## Strain along [0001] under uniaxial stress needed to reach a target minimum direct gap for Al2AsP (P3m1)

Sought here is the strain along [0001] under uniaxial stress that gives Al2AsP (P3m1) a minimum direct gap of 2.53 eV within 0.01 eV. The values come from HSE06@PBE in GPAW 26.7.0. Relaxation of the structures had been done with PBEsol ahead of these runs. At settings other than -2.4, -1.6, -0.8 and 0 %, no runs can be done.

A first calculation at 0 % returns 2.71 eV. With the first run at a limit of the range and its value too high, the remaining choices all lie on one side. The run at -0.8 % yields 2.66 eV. From the last two results, a straight line suggests roughly -2.88 %. The nearest choice is -2.4 %, which gives 2.53 eV. The target of 2.53 eV is met within the tolerance, and the search is complete after three runs.